At which share of In replaced by Sc does the effective electron mass of MgAlInO4 (R3m) reach 0.400 mₑ, within 0.006 mₑ? We answer this with PBEsol calculations in VASP 6.6.1. Runs are restricted to 0, 33.3, 66.7 and 100 %, and no other settings can be requested.

The first run, at 0 %, gives 0.300 mₑ.

Since the first run already sat at the end of the range and fell short of the target, only settings on one side are left. Next is 66.7 %: 0.403 mₑ.

This matches the target of 0.400 mₑ within tolerance. The search stops after two runs.